Finding the pressure that gives SrCaTiSnO6 (Pmmm) the wanted density

For SrCaTiSnO6 (Pmmm), the task is to tune the pressure until the density is 5.36 g/cm³ to within 0.01 g/cm³. The calculations were done with PBEsol in VASP. Only 0, 2.5, 5, 7.5 and 10 GPa are available as settings for the runs, so intermediate values can't be checked directly.

At 0 GPa, the first calculation comes out at 5.22 g/cm³.

The value so far is too low. Since pressure raises the density, the next setting to try is 2.5 GPa, which gave 5.30 g/cm³.

Drawing a straight line through the last two results puts the target at roughly 4.4 GPa. The closest available setting, 5 GPa, gives 5.37 g/cm³.

That meets the target: 5 GPa gives 5.37 g/cm³, against 5.36 g/cm³, after three runs.